Among 10 aluminium vacancies, the target is a defect formation energy of 11.53 eV to within 0.40 eV. Calculations use SevenNet-0 in SevenNet and treat one candidate at a time. For each candidate, the outward shift of the neighbours is known from earlier calculations:

```
candidate	crystal structure	defect	mean outward shift of neighbours (Å)
AlGaIn2O6	R3	Al vacancy, cell of 39 atoms	0.201
Al10Sb5As4P	P1	Al vacancy (site 4 of 10), cell of 39 atoms	-0.225
TaAlN2O	Cc	Al vacancy, cell of 39 atoms	0.139
TiTaAl6	P-6m2	Al vacancy (site 2 of 2), cell of 23 atoms	-0.028
TiTaAl2	Amm2	Al vacancy (next to 4 Al, 6 Ta and 2 Ti), cell of 23 atoms	-0.005
AlF3	Cmcm	Al vacancy (site 2 of 2), cell of 23 atoms	-0.012
Al6Sb2As3P	Pmm2	Al vacancy (site 1 of 6), cell of 23 atoms	-0.336
LaAlO3	R-3c	Al vacancy, cell of 39 atoms	0.080
Al2SeS	–	Al vacancy (next to 1 Al and 3 Se), sheet, cell of 35 atoms	-0.638
Mg2Al3GaO8	R-3m	Al vacancy, cell of 27 atoms	0.248
```

The search draws on a trend seen earlier for aluminium vacancies: a larger outward shift of the neighbours mostly comes with a higher defect formation energy. For the Al vacancy in TiTaAl6, the first candidate, the defect formation energy comes out at 1.37 eV. The result falls short of the target. Moving to a larger outward shift of the neighbours, we take the Al vacancy in Mg2Al3GaO8 (0.248 Å), which gives 11.72 eV. This is the crystal the search was looking for.